Finding the biaxial strain in the (0001) plane that gives Zn2SeS (P3m1) a target mean nearest-neighbour distance

We search for the biaxial strain in the (0001) plane that sets the mean nearest-neighbour distance of Zn2SeS (P3m1) to 2.359 Å within 0.001 Å. Each run uses LDA in CP2K. Calculations are available only at 0, +1.5, +3 and +4.5 %.

The initial setting is +1.5 %. It yields 2.348 Å. The result to date is too low. The next step follows from the fact that stretching a crystal usually moves its atoms apart. Setting +4.5 % gives 2.364 Å. A linear estimate places the target near +3.6 %. The closest available setting is +3 %. The run gives 2.359 Å. With this result inside the tolerance, the search stops.